The aim here is to find the biaxial strain in the (100) plane at which the in-plane stress of In3AsP2 (I-4m2) equals -1.152 GPa to within 0.200 GPa. The calculations use r2SCAN as implemented in the unnamed plane-wave code. Calculations are available only at -1.6, -0.8, +0.8 and +1.6 %.

Beginning at -1.6 %, the calculation returns -2.074 GPa. It is known that more stretching needs more tensile stress. Given a result that is too low, the search continued with -0.8 %, which gave -1.028 GPa.

The result is close enough to -1.152 GPa to lie within the tolerance, so the search stops here. By interpolation between the runs, the setting for exactly -1.152 GPa is about -0.895 %.